Which of these 10 sheets that contain niobium reaches a minimum direct gap of 1.453 eV, to within 0.060 eV? Candidates were calculated one by one, PBE+D3(BJ) in GPAW 26.7.0.

The mean nearest-neighbour distance of each candidate is known from earlier calculations:

```
candidate	form	mean nearest-neighbour distance (Å)
ScNbP2Br2	single layer	2.5094
NbBiSe2S2	2 layers	2.5227
NbBiC2	single layer	2.1178
NbAlAs2Br2	single layer	2.5307
NbS2Cl2	2 layers	2.3282
NbAlBr2N2	single layer	2.1897
NbReWS6	single layer	2.4030
NbSe2Br2	2 layers	2.5435
NbSbC2	turned 180°, Sb over Sb	2.0900
Nb3Br8	2 layers	2.6205
```

Previous results for sheets that contain niobium say that a larger mean nearest-neighbour distance mostly means a smaller minimum direct gap, at least within this group. The search relies on that.

Starting with Nb3Br8, the minimum direct gap comes out as 0.234 eV. Below target, so the next candidate has a smaller mean nearest-neighbour distance: NbAlBr2N2 at 2.1897 Å. It gives 2.000 eV. Linear estimate from the last two points: mean nearest-neighbour distance about 2.3231 Å. Nearest candidate left: NbS2Cl2 at 2.3282 Å. Result: 1.492 eV. This crystal meets the target within the tolerance. Total: three runs.